The question is which pressure brings the volume per atom of ZrHf (WC type) to 22.028 Å³ within 0.050 Å³. It is answered by runs with r2SCAN in GPAW. The available settings are limited to 0, 1.5, 3 and 4.5 GPa.

A first calculation at 0 GPa yields 22.937 Å³. So far the value is too high. It is known that pressure lowers the volume per atom. This points to 3 GPa as the next setting. The result is 22.308 Å³. By a straight line through the last two results, the target lies at about 4.3 GPa. The nearest setting available is 4.5 GPa. There the result is 22.020 Å³. This matches the target of 22.028 Å³ within the tolerance. The search stops here.

The runs, in the order in which they were made, are as follows.

| pressure (GPa) | volume per atom (Å³) |
|---|---|
| 0 | 22.937 |
| 3 | 22.308 |
| 4.5 | 22.020 |